# Finding the right biaxial strain in the (010) plane for the volume per atom of TaW3S8 (Pmm2)

Our aim was to tune the biaxial strain in the (010) plane until the volume per atom of TaW3S8 (Pmm2) came within 0.1 Å³ of 18.0 Å³. All runs were done in VASP with r2SCAN+D3(BJ). Only the settings -3, -2, -1 and 0 % were possible for the runs.

The run at 0 % comes out at 18.3 Å³. So far the value is too high. We know that stretching a crystal usually gives it more volume, so the next step was −1 %, which gave 18.0 Å³. That lies within the tolerance of the target, so no more runs are needed.